Films with (010) faces screened by electron affinity

Starting from 9 films with (010) faces, candidates were calculated one by one with HSE06@PBE in GPAW to find one with an electron affinity of 4.755 eV, within 0.100 eV. Before these calculations, all structures were relaxed with PBEsol.

Values of the band gap were available from earlier calculations for all candidates. They are collected in the table below.

| candidate | crystal structure | film | band gap (eV) |
|---|---|---|---|
| SiO2(010) | Pna2_1 | 14.1 Å | 5.68 |
| AlGa2In2P5(010) | Cm | 4.0 Å | 2.63 |
| BaSeO3(010) | P2_1/m | 11.3 Å | 4.92 |
| Al6SbAsP4(010) | Cm | 17.9 Å | 1.21 |
| Al3Ga2As3P2(010) | Cm | 5.9 Å | 0.99 |
| BaGa2As2(010) | P2_1/c | 9.9 Å | 1.17 |
| Li2PdO2(010) | Immm | 3.8 Å | 3.00 |
| Al2Ga3As5(010) | Cm | 6.0 Å | 0.85 |
| SnS(010) | Pnma | 8.1 Å | 1.67 |

For films with (010) faces, earlier results indicated that the electron affinity is mostly smaller where the band gap is larger. This was used to pick candidates. SiO2(010) was taken as the first candidate. Its electron affinity was 3.723 eV. This was too low, so a crystal with a smaller band gap came next: Li2PdO2(010), with a band gap of 3.00 eV. It gave 2.051 eV. For Li2PdO2(010), the value moved the wrong way despite the rule of thumb, which showed that the band gap was not the only factor. The search was continued. To raise the value, a smaller band gap was needed. Al2Ga3As5(010), with a band gap of 0.85 eV, came next and gave 4.678 eV. The value was within the tolerance, so this crystal was taken as the result of the search.